The question addressed here is which pressure gives LuYZrTa (Pmm2) a density of states near the Fermi level of 0.94 states/eV per atom, to within 0.01 states/eV per atom. Runs are carried out with PBEsol in VASP. Calculations can be run only at the following settings: 0, 2, 4 and 8 GPa.

At 0 GPa, the starting point, the result is 0.98 states/eV per atom. Next is 4 GPa, which gives 0.91 states/eV per atom. It was chosen because the first run, at an extreme of the range, gave a value above the target, so only one side of the range was left to search. On a linear estimate from the two most recent runs, the target lies near 2.3 GPa. A run at 2 GPa, the nearest available setting, gives 0.94 states/eV per atom. That lies within tolerance of the target of 0.94 states/eV per atom, and the search stops after three runs.